Objective: find the pressure at which the volume per atom of InCuH2O2 (P-4m2) reaches 10.4 Å³ within 0.1 Å³. Each run is a PBE calculation in VASP. Runs are available only at the following settings: 0, 2, 4, 6 and 8 GPa.

The initial calculation at 8 GPa yields 10.2 Å³. As pressure lowers the volume per atom, a value that is too low indicates on which side to continue. The next run uses 6 GPa and yields 10.4 Å³. The search is terminated: the tolerance is satisfied after two runs.